Here it is shown how one of 11 crystals that contain germanium can be found with an elastic constant C13 within 0.8 GPa of 53.1 GPa. Each calculation is made with GFN1-xTB in tblite and covers a single candidate. The table below gives the volume per atom for each candidate, as obtained in earlier calculations.

| candidate | structure | volume per atom (Å³) |
|---|---|---|
| Si3Ge2Sn5 | R3m | 27.86 |
| Si8Ge3Sn | P3m1 | 23.30 |
| Si3GeC4 | P3m1 | 11.72 |
| Si5GeSn2 | P3m1 | 24.73 |
| SiGe4Sn5 | R3m | 28.46 |
| GeC | R-3m | 12.92 |
| Ge4PbC3 | P3m1 | 16.86 |
| Ge7Pb | P3m1 | 26.18 |
| Ge3Sn | P-4m2 | 26.07 |
| Si7GeSn2 | R3m | 24.04 |
| SiGe2 | P3m1 | 23.47 |

From earlier results it is known that, for crystals that contain germanium, the elastic constant C13 is mostly lower when the volume per atom is larger. This rule, which is limited to crystals that contain germanium, is followed here.

First, Si8Ge3Sn is calculated, and a value of 47.2 GPa is found.

This result is too low, so a crystal with a smaller volume per atom is chosen next: Ge4PbC3, whose volume per atom is 16.86 Å³. It gives 52.9 GPa.

The crystal that was sought has thus been found.